**Screening of crystals of space group Cmc2_1 by band gap**

This section searches 11 crystals of space group Cmc2_1 for a band gap of 3.7 eV, with a tolerance of 0.2 eV. Each candidate is calculated in turn with SCAN using VASP. The structures were taken from an earlier relaxation with r2SCAN.

The mean atomic mass of each candidate is already known and is listed below.

| candidate | mean atomic mass (u) |
|---|---|
| Ag5SbS4 | 79 |
| TaMo3As4 | 96 |
| PdBi | 158 |
| MgZnCd2O4 | 47 |
| Ag5PS4 | 70 |
| Ni3PtSi4 | 60 |
| RbKS3 | 44 |
| Si2N2O | 20 |
| ScTaO4 | 48 |
| Cs2Te3 | 130 |
| Pd2As | 96 |

For crystals of space group Cmc2_1, earlier results indicate that the mean atomic mass and the band gap mostly move in opposite directions: a higher mean atomic mass tends to accompany a smaller value of band gap. The choice of candidates follows this. Starting with TaMo3As4, the band gap is found to be 0.0 eV. Because the result is too low, RbKS3 is calculated next. Its mean atomic mass of 44 u is lower, and it yields 1.7 eV. The result lies below the target. The search therefore moves to Si2N2O, whose mean atomic mass is lower at 20 u, and obtains 5.6 eV. No untried candidate has a mean atomic mass between 20 u and 44 u, which is the range that the guiding rule and the results so far indicate for the wanted crystal. The search therefore stops at this point. Its closest result was the value of 5.6 eV for Si2N2O.